**Volume per atom of Sn4SeS7 (R3m) as a function of biaxial strain in the (0001) plane**

For Sn4SeS7 (R3m), the aim is a volume per atom of 23.99 Å³ within 0.07 Å³, reached by varying the biaxial strain in the (0001) plane. The runs use PBEsol in VASP 6.6.1. Runs can be carried out at 0, +1.2, +2.4 and +3.6 %, and at no other setting.

At +2.4 %, the initial run gives 24.42 Å³. The value obtained so far is too high. Since stretching a crystal usually gives it more volume, the next run uses +1.2 %, which gives 23.98 Å³.

With the result inside the tolerance, the search is complete after two runs. An interpolation between the runs gives about +1.23 % for a value of precisely 23.99 Å³.